Screening crystals that contain gallium for a given minimum direct gap

The search covers 10 crystals that contain gallium, with the goal of a minimum direct gap of 0.95 eV to within 0.06 eV. Candidates are calculated one by one with r2SCAN+rVV10 as implemented in VASP 6.6.1. Structural relaxation was done separately, with PBE+D3(BJ), before the properties were calculated. The table lists each candidate together with its mean atomic mass, which is already known.

\begin{tabular}{lrr}
\hline
candidate & structure & mean atomic mass (u) \\
\hline
Ga8TeSe7 & P3m1 & 77 \\
GaB3P2N2 & Imm2 & 24 \\
Ga2Tl2Se3S & P3m1 & 102 \\
GaInSe2 & Cm & 86 \\
Ga2TeSe & Cm & 87 \\
Ga2TeSe & P3m1 & 87 \\
GaAuCl4 & C2/m & 68 \\
GaH4NF4 & I4/mcm & 16 \\
GaInSeS & P-3m1 & 74 \\
Ga4Se3S & P-6m2 & 68 \\
\hline
\end{tabular}

Earlier results for crystals that contain gallium show that those with a higher mean atomic mass mostly have a smaller minimum direct gap. This guides the choice of candidates.

1. The calculation for GaAuCl4, the first candidate, gives 1.67 eV.
2. The value exceeds the target. The next choice is Ga8TeSe7, which has a higher mean atomic mass of 77 u, and the calculation gives 0.93 eV.

This crystal meets the target of 0.95 eV within the tolerance, and the search ends after two runs.